The aim was a volume per atom of 19.27 Å³ for KZr2BiO6 (C2/m), with a tolerance of 0.03 Å³, reached by varying the biaxial strain in the (010) plane. All runs were done in MACE at the MACE-MPA-0 level. Runs were available for -0.75, 0, +0.75 and +1.5 %, and only for these.

The search began at 0 %, which gave 18.93 Å³. The value so far was too low. Because stretching a crystal usually gives it more volume, the next run used +0.75 %, which gave 19.09 Å³. The straight line through the last two points crossed the target at about +1.59 %. At +1.5 %, the nearest setting, the result was 19.26 Å³. With this the target of 19.27 Å³ was met within the tolerance, and the search stopped.